The aim of this search is to find the shear strain between [1-100] and [0001] at which the mean nearest-neighbour distance of TiMoN2 (P6_3/mmc) reaches 2.1433 Å, within 0.0009 Å. Each setting is checked by a calculation with PET-OMat-S in UPET 0.3.1. Calculations are limited to a fixed set of settings, namely 0, +0.75, +1.5 and +2.25 %.

A first calculation at 0 % yields 2.1557 Å.

With the starting setting at the edge of what is available and its result above the target, the search can only proceed in one direction. It moves to +0.75 %, where the calculation returns 2.1498 Å.

A linear estimate based on the last two runs gives about +1.58 %, and the run at the nearest available setting, +1.5 %, results in 2.1439 Å.

The value is close enough to the target, and the workflow ends the search at this point.